## Finding the pressure that gives Nb5C2N3 (R-3m) a wanted density

At which pressure does the density of Nb5C2N3 (R-3m) reach 8.330 g/cm³, within 0.010 g/cm³? This is answered with PBEsol calculations in SIESTA 5.4.2. Only the following settings can be run: 0, 2, 4 and 8 GPa.

A first calculation at 0 GPa gives 8.139 g/cm³. Current value: too low. Because pressure raises the density, the search moves toward 4 GPa. Result: 8.237 g/cm³.

From the last two results, a straight line meets the target at roughly 7.8 GPa. The run at 8 GPa, the closest available, gives 8.333 g/cm³. The result falls within the tolerance. No further runs are needed.